The change in volume per atom of barium-doped crystals: a search for a target value

Out of 13 barium-doped crystals, we look for a crystal whose change in volume per atom comes to -3.9 %, allowing 0.2 %. Its change in volume per atom is computed candidate by candidate with PBE in VASP. Before the search begins, it helps to recall the distance to the site's neighbours of each candidate, which earlier calculations have already provided. These values are given in the following table.

```
candidate,crystal structure,defect,mean distance to neighbours (Å)
Sr2ZrSnO6,I4/m,"Ba-doped, cell of 30 atoms",2.827
CsHF2,I4/mcm,"Ba-doped, cell of 32 atoms",2.751
LaYScAlO6,R3,"Ba-doped, cell of 40 atoms",2.540
CsLiSO4,P6_3,"Ba-doped, cell of 28 atoms",3.053
Cs2TeCl6,Fm-3m,"Ba-doped, cell of 36 atoms",3.546
LuY3O6,R3,"Ba-doped, cell of 30 atoms",2.698
CsCdF3,R-3m,"Ba-doped, +3% biaxial strain in the (111) plane, cell of 40 atoms",3.024
Rb,bcc,"Ba-doped, cell of 32 atoms",4.868
LuSc2N3,Immm,"Ba-doped, cell of 30 atoms",2.544
LaAgO2,R-3m,"Ba-doped, cell of 28 atoms",2.669
KO3,I4/mcm,"Ba-doped, cell of 32 atoms",2.819
NaH,I4/mmm,"Ba-doped, +1% biaxial strain in the (001) plane, cell of 32 atoms",2.627
LaYO3,P-3m1,"Ba-doped, cell of 30 atoms",2.782
```

Among barium-doped crystals, a larger distance to the site's neighbours has mostly gone together with a smaller change in volume per atom in earlier results, and the search uses this to decide which candidate to try. We start with Ba-doped CsLiSO4, for which the calculation gives -0.3 %. That result is too high, so a crystal with a larger distance to the site's neighbours comes next: Ba-doped Cs2TeCl6, whose distance to the site's neighbours is 3.546 Å. It gives -4.0 %. Because this result meets the target of -3.9 % within the tolerance, this crystal is the one the search was after.